Progress report: searching point defects in crystals that contain hafnium for a given maximum gap near the Fermi level

I have 10 point defects in crystals that contain hafnium to choose from, and I want one with a maximum gap near the Fermi level of 1.74 eV within 0.08 eV. I compute the maximum gap near the Fermi level for one candidate at a time, with PBEsol in Quantum ESPRESSO. For each candidate, the distance to the site's neighbours from earlier calculations is listed below.

```
candidate  crystal structure                                          defect  mean distance to neighbours (Å)
Hf4S7O                    P1                                        14.3% Cl                            2.638
HfTi2GeO8                 P3                                         12.5% N                            1.950
Sr2HfSnO6               I4/m                      Pb-doped, cell of 40 atoms                            2.129
HfSn3O8                 C222                                         4.17% N                            2.115
SrHf2PbO6              I-42m                      Sc-doped, cell of 40 atoms                            2.090
Ba2HfPbO6             P4/mmm                      In-doped, cell of 40 atoms                            2.136
HfZnCu2S4                I-4                      Ag-doped, cell of 32 atoms                            2.474
ZrHfTi2O8               Imm2                      Bi-doped, cell of 36 atoms                            2.195
HfSnO4                  Cmmm  12.5% F, +3% biaxial strain in the (001) plane                            2.232
HfTi3O8                 P2/m                                        12.5% Cl                            2.474
```

Earlier results for point defects in crystals that contain hafnium indicate that the maximum gap near the Fermi level tends to be smaller when the distance to the site's neighbours is larger, so I chose candidates with this in mind.

First I calculated Sc-doped SrHf2PbO6, and the maximum gap near the Fermi level is 3.35 eV. The value is above the target. I therefore chose Ag-doped HfZnCu2S4, with its larger distance to the site's neighbours of 2.474 Å, and got 1.30 eV. The value is too low. So the next pick is HfSnO4 with 12.5% F, whose distance to the site's neighbours is smaller, at 2.232 Å. It gives 1.77 eV. This crystal meets the target of 1.74 eV, and I stopped the search here.